Screening crystals that contain niobium for a given density

I went looking among 10 crystals that contain niobium for one with a density of 4.481 g/cm³ (tolerance 0.100 g/cm³), running the unnamed code with PBE+D3(BJ)-ATM on one candidate after another.

The table below gives the mean atomic mass of each candidate, known before the search.

```
candidate	structure	mean atomic mass (u)
NbAs	WC type	83.91
NaNbO3	R-3	32.78
NaNbO3	cubic perovskite	32.78
NbO2	I4_1/amd	41.63
ZrNbO4	P4/mmm	41.35
NbCu3Se3S	R3m	69.06
NbP	I4_1md	61.94
NaNbO3	R3c	32.78
NbN	WC type	53.46
NbAs	I4_1md	83.91
```

For crystals that contain niobium, previous results suggest that a higher mean atomic mass tends to mean a higher density, and I picked candidates accordingly. For NbO2, my first calculation, I got 5.853 g/cm³. That was too high. I tried NaNbO3 (cubic perovskite) next, with a mean atomic mass of 32.78 u, which is lower, and found 4.386 g/cm³. So this is the crystal I was looking for, and I stopped after two runs.